### Finding the biaxial strain in the (100) plane that gives ZnCdO2 (P-4m2) a set volume per atom

The task is to set the biaxial strain in the (100) plane so that the volume per atom of ZnCdO2 (P-4m2) is 13.764 Å³, give or take 0.010 Å³. We use PET-MAD-S 1.6 calculations in UPET 0.3.1. Only the following settings are possible for the runs: -1, -0.5, 0, +0.5 and +1 %.

The first run is at 0 %. It gives 13.829 Å³.

The result was too high, so the setting had to change. From physics, stretching a crystal usually gives it more volume. This points to -1 %, which gave 13.704 Å³.

We draw a straight line through the last two results. It meets the target at about -0.52 %. So we run at -0.5 %, the closest available setting, and get 13.765 Å³.

This result is within the tolerance. The search took three runs in total.